# Target uniaxial stress for Al4In3As4P3 (R3m): scan of strain along [0001] under uniaxial stress

Which strain along [0001] under uniaxial stress gives Al4In3As4P3 (R3m) a uniaxial stress of 1.032 GPa within 0.200 GPa? Runs with r2SCAN in the unnamed code answer this. Calculations can be run at -1.6, -0.8, +0.8 and +1.6 % and at no other settings.

Run 1 at +1.6 %: 2.034 GPa.

Current value: too high. Because more stretching needs more tensile stress, the search moves to +0.8 % and obtains 1.022 GPa.

That matches 1.032 GPa within tolerance, and the search stops here, after two runs.